For GeTe (R3m), the biaxial strain in the (0001) plane is varied until the calculated strain normal to the plane equals -0.783 % within 0.100 %. All runs use PBEsol in VASP. Calculations are available only at the following settings: -1.5, -0.75, +0.75 and +1.5 %.

The search begins at -0.75 %, which gives 0.704 %. At this stage the result is too high. It is known that a crystal that is stretched in a plane usually gets thinner across it. The search therefore moves to +1.5 %, where the value is -1.350 %.

Drawing a straight line through the two most recent results gives an estimate of about +0.88 %. At +0.75 %, the nearest setting available, the value is -0.754 %. This meets the tolerance, and the search is complete after three runs.